At which strain along [001] under uniaxial stress does the uniaxial stress of SrSe (rock salt) come to 1.65 GPa, within 0.20 GPa? We answer this with SevenNet-0 runs in SevenNet 0.13.0. The setup allows runs at -2.4, -1.2, +1.2 and +2.4 % and at no other settings.

We start at -2.4 % and get -2.08 GPa.

So far the value is too low, and more stretching needs more tensile stress. This points to -1.2 % as the next setting. It gives -0.97 GPa.

Drawing a straight line through the last two points puts the target near +1.6 %. At +1.2 %, the nearest option, we obtain 0.85 GPa.

From the last two runs a straight line gives roughly +2.3 %. We take +2.4 % as the nearest setting. Result: 1.59 GPa.

That lies close enough to 1.65 GPa, and the search ends after four runs.